We searched 12 crystals of space group Pnma for one with a density of 3.95 g/cm³, within 0.30 g/cm³, calculating the density of each candidate in turn with AM05 in SIESTA.

The known mean atomic mass of each candidate is given below.

```
candidate	mean atomic mass (u)
SrCl2	52.8
SnCl2	63.2
PdSi	67.3
HfPtSi	133.9
ZrTaSi	100.1
PbF2	81.7
PbCl2	92.7
HfPdSi	104.3
BaCl2	69.4
HfTaSi	129.2
PtSi	111.6
AgAuS	112.3
```

Earlier results for crystals of space group Pnma showed that those with a higher mean atomic mass mostly had a higher density, and this guided the choice of candidates.

1. We started with HfPdSi, which gave 11.01 g/cm³.
2. Since the value was too high, the next candidate had a lower mean atomic mass. This was SnCl2, with a mean atomic mass of 63.2 u, and it gave 4.02 g/cm³.

This crystal met the requirement, and no further candidates were checked.